At which biaxial strain in the (11-20) plane does Ge3Bi2O9 (P6_3/m) have a mean nearest-neighbour distance of 1.8014 Å? We accept a deviation of 0.0009 Å. The calculations use PET-OMAD-S+D3(BJ) in UPET. Only the settings -3.6, -2.4, -1.2 and 0 % can be used for the runs.

The first run is at −2.4 %. It gives 1.7950 Å. The value so far is too low. Since stretching a crystal usually moves its atoms apart, we move to −1.2 %. It gives 1.7991 Å. A straight line through the last two runs reaches the target at about −0.5 %. The nearest available setting is 0 %. It gives 1.8034 Å. Settings −1.2 % and 0 % sit next to each other. The target 1.8014 Å falls between their results. Neither is close enough. The nearer one is 0 %, with 1.8034 Å. Drawing a line between them, we reach the target at about −0.6 %.